Among 12 crystals of three elements, you look for a formation energy of -0.58 eV/atom, with a tolerance of 0.08 eV/atom. The calculations run one by one in the unnamed code with PBEsol. The following table shows, for each candidate, the mean nearest-neighbour distance that earlier calculations report.

```
candidate             mean nearest-neighbour distance (Å)
CuAgSn2 (Pmm2)                                     2.7332
InRu2Pb3 (Fmmm)                                    2.8093
NiSiC (half-Heusler)                               2.1662
GaBO3 (R-3c)                                       1.5033
LiH2N (I-4)                                        1.2908
In4SbAs3 (Cm)                                      2.6582
Mg2Ni3O8 (P6_3mc)                                  1.8776
NiPdSi2 (P2_1)                                     2.3986
Al5In3As8 (Cm)                                     2.4834
La2ZnSi (Amm2)                                     2.8233
GeSnO4 (P2_1/m)                                    1.9284
Mg2Pt3O8 (P6_3mc)                                  2.0013
```

Past results for crystals of three elements guide the search. In these crystals a larger mean nearest-neighbour distance mostly means a higher formation energy. For Al5In3As8, the first candidate, you obtain -0.33 eV/atom. To bring the value down, you take NiPdSi2, with a smaller mean nearest-neighbour distance (2.3986 Å), and obtain -0.43 eV/atom. Too high, so you choose NiSiC, whose mean nearest-neighbour distance is smaller at 2.1662 Å. The calculation gives 0.79 eV/atom. The rule of thumb fails for NiSiC, whose result lies further from the target. Other factors besides the mean nearest-neighbour distance matter, and the search continues. Since the value exceeds the target, LiH2N comes next, with a smaller mean nearest-neighbour distance of 1.2908 Å. It gives -0.56 eV/atom. That matches the target of -0.58 eV/atom, and the search ends after four runs.